Which of 8 films with (100) faces that contain nitrogen has an electron affinity of 4.429 eV, within 0.100 eV? The electron affinity is calculated with PBE+D3(BJ) in CP2K, one candidate at a time. Structural relaxation was done separately, with PBE, before these calculations.

The band gap of each candidate, known from earlier calculations, is listed below.

| candidate | crystal structure | film | band gap (eV) |
|---|---|---|---|
| Cs2C2SN2O(100) | – | 8 Å, O at the surface | 4.145 |
| Cs2SeC2SN2(100) | – | 8 Å, Se at the surface | 3.804 |
| Cs2TeC2SN2(100) | – | 8 Å, Te at the surface | 3.575 |
| Al5P4N(100) | Imm2 | 7.5 Å | 1.501 |
| CsCSN(100) | – | 8 Å, S at the surface | 4.026 |
| ZnSnN2(100) | Pca2_1 | 5.9 Å | 0.488 |
| GaInN2(100) | Pmn2_1 | 5.1 Å | 0.557 |
| Al2GaAsN2(100) | P2_1 | 10.3 Å | 1.500 |

Earlier results for films with (100) faces that contain nitrogen show that those with a larger band gap mostly have a smaller electron affinity. This trend guides the choice of candidates. The first candidate is Cs2TeC2SN2(100), with an electron affinity of 1.488 eV. The result falls short of the target. The next candidate therefore has a smaller band gap: GaInN2(100) (0.557 eV), which gives 4.769 eV. This is too high, so a crystal with a larger band gap is next: Al2GaAsN2(100), with a band gap of 1.500 eV. It gives 3.828 eV. The search produced no match. Its rule and the results obtained narrow the required band gap to between 0.557 eV and 1.500 eV, and no candidate still untested lies in that range. Of the crystals computed, GaInN2(100) gave the closest value, 4.769 eV.